### Which of the crystals of space group C2/m has the required linear thermal expansion coefficient at 300 K

This search goes through 15 crystals of space group C2/m one at a time, calculating the linear thermal expansion coefficient at 300 K with PBEsol in VASP, until one reaches 3.5 ×10⁻⁶/K within 0.5 ×10⁻⁶/K.

Earlier calculations give the bulk modulus of each candidate:

| candidate | bulk modulus (GPa) |
|---|---|
| Na3Lu2YS6 | 51 |
| Na3LuY2S6 | 50 |
| Mg3As2 | 57 |
| InCu3Rh2O6 | 165 |
| Al2O3 | 193 |
| SrCaCd4P4 | 62 |
| GaIn2Cu3O6 | 144 |
| BaMg2BiAs | 41 |
| In2Cu3RhO6 | 148 |
| AlNi | 164 |
| NbAs2 | 139 |
| CaMg2C3N6 | 93 |
| Na3ScIn2S6 | 52 |
| AlCu3Rh2O6 | 184 |
| K3LaY2Te6 | 29 |

Earlier results for crystals of space group C2/m suggest that the linear thermal expansion coefficient at 300 K is mostly smaller where the bulk modulus is higher, and the search uses this as a guide. First up is SrCaCd4P4: its linear thermal expansion coefficient at 300 K comes out at 13.7 ×10⁻⁶/K. Above the target, hence a higher bulk modulus: InCu3Rh2O6, with 165 GPa, gives 3.8 ×10⁻⁶/K. That identifies the crystal sought, and no further candidates are needed.